At what biaxial strain in the (0001) plane does the mean nearest-neighbour distance of InSe (P6_3/mmc) reach 2.6169 Å within 0.0020 Å? Runs with r2SCAN+D3(BJ)-ATM in the unnamed code settle this. Calculations are available only at -4.5, -3, -1.5 and 0 %, so the answer must be chosen from these settings.

Starting at 0 % gives 2.6449 Å.

Because stretching a crystal usually moves its atoms apart, a value that is too high calls for a move to -3 %. That setting gives 2.6178 Å.

This meets the target of 2.6169 Å within the tolerance, and no further runs are needed.